A target band gap: choosing among crystals that contain cadmium

Here the search runs over crystals, not settings: 11 crystals that contain cadmium, each calculated in turn with PBE+D4 in VASP 6.6.1, until one has a band gap of 3.016 eV within 0.100 eV.

The table below lists the formation energy of every candidate, taken from earlier calculations.

| candidate | formation energy (eV/atom) |
|---|---|
| CaCdBr4 (P2/m) | -1.6989 |
| Cd2BrCl3 (P3m1) | -1.1674 |
| CdHgS2 (P3m1) | -0.4396 |
| CdS (WC type) | -0.4300 |
| CdS (rock salt) | -0.6415 |
| ZnCdSe2 (P-4m2) | -0.6008 |
| CaCdI4 (P2/m) | -1.4377 |
| CdSe (zinc blende) | -0.5514 |
| CdS (zinc blende) | -0.6938 |
| Cd3SeS2 (C2) | -0.5812 |
| ZnCdSe2 (P3m1) | -0.5853 |

In earlier results for crystals that contain cadmium, the band gap mostly falls as the formation energy rises, so a higher formation energy points to a smaller band gap. This guides our choice. First comes CaCdI4: 2.268 eV. This lies below the target. A crystal with a lower formation energy comes next, namely CaCdBr4 (-1.6989 eV/atom), and the result is 2.991 eV. That is close enough to the target of 3.016 eV, so this crystal is the answer.